The exercise asked which of 12 films with (010) faces had an ionisation energy of 7.077 eV, within 0.100 eV. The ionisation energy was calculated with PBE in VASP, one candidate at a time. The table below lists the band gap of each candidate, taken from earlier calculations.

| candidate | crystal structure | film | band gap (eV) |
|---|---|---|---|
| MgSiP2(010) | Pna2_1 | 8.1 Å | 1.60 |
| ZnCd3Se2S2(010) | Cm | 8.4 Å | 1.59 |
| Ca2BrF3(010) | – | 8 Å, Br at the surface | 2.41 |
| HfTiS4(010) | Pc | 6.2 Å | 1.28 |
| Sc3AlInN5(010) | Imm2 | 9.0 Å | 1.19 |
| AlGaSe3(010) | Cc | 6.8 Å | 1.52 |
| TaVO5(010) | P2_1/m | 9.4 Å | 1.19 |
| Al2GaInN4(010) | Cm | 4.9 Å | 0.97 |
| Cd5Te4Se(010) | R3m | 9.3 Å | 1.33 |
| Sc2TaNbO8(010) | Cmmm | 6.9 Å | 3.01 |
| Na3Ag2F5(010) | Immm | 9.7 Å | 1.43 |
| Sc4InN5(010) | Immm | 6.8 Å | 0.72 |

Earlier data on films with (010) faces showed a larger band gap mostly paired with a higher ionisation energy. The next candidate was chosen with this in mind.

A first run was made for Sc4InN5(010), giving 3.820 eV. The last value fell short of the target, so Ca2BrF3(010), with its larger band gap of 2.41 eV, was calculated next, giving 5.949 eV. The value lay below the target, so the search moved to a larger band gap. For Sc2TaNbO8(010), with 3.01 eV, the calculation gave 7.016 eV. For Sc2TaNbO8(010), the calculation gave 7.016 eV, which met the target of 7.077 eV.